Which of 12 crystals that contain silicon has a formation energy of -2.2814 eV/atom, within 0.1000 eV/atom? To answer this, the candidates are calculated one at a time with MACE-MPA-0 in MACE.

For each candidate, the mean nearest-neighbour distance is already known from earlier calculations. The following table gives these values.

| candidate | structure | mean nearest-neighbour distance (Å) |
|---|---|---|
| CoSi2 | I4/mmm | 2.38 |
| TiSiSn2O8 | Cmm2 | 1.90 |
| Si2Pb3C | I-4m2 | 2.52 |
| TiSiGeO6 | P2 | 1.69 |
| ZrReSi | P-62m | 2.60 |
| TiCrSiN | R3m | 2.15 |
| HfNbSi2O8 | I-4m2 | 1.72 |
| ZrSi3O8 | Fmm2 | 1.65 |
| HfSiGeSnO8 | P-1 | 1.87 |
| SiGeO4 | P2_12_12 | 1.82 |
| Cr3FeSi4 | R3 | 2.31 |
| Si6Ge3Sn2C5 | Imm2 | 2.06 |

For crystals that contain silicon, a larger mean nearest-neighbour distance mostly goes with a higher formation energy. The search uses this as a guide.

The search begins with TiCrSiN, which gives -0.7214 eV/atom.

The value is too high. So the search moves to a smaller mean nearest-neighbour distance. The next candidate is SiGeO4 (1.82 Å), which gives -2.2177 eV/atom.

This is the crystal that was looked for. The search ends here.